**Which of the crystals of the NiAs type has the wanted bulk modulus**

Out of 9 crystals of the NiAs type, we want the one with a bulk modulus of 76 GPa, within 10 GPa. Calculations use PBEsol in CP2K 2026.2 and treat one candidate at a time.

The table below lists the volume per atom for each candidate, taken from earlier calculations.

```
candidate,volume per atom (Å³)
GeTe,27.4
PtSb,21.2
TaC,11.5
RhTe,20.3
AlN,8.6
GaAs,19.2
SiGe,18.3
PtAs,17.9
WN,9.9
```

In earlier work on crystals of the NiAs type, crystals with a larger volume per atom mostly had a lower bulk modulus. We rely on this trend, within crystals of the NiAs type, to pick the next candidate. Starting with AlN, we find a bulk modulus of 239 GPa. The value exceeds the target. Next is SiGe, with a larger volume per atom, namely 18.3 Å³. The calculation gives 76 GPa. This crystal matches the target of 76 GPa, and the search ends after two runs.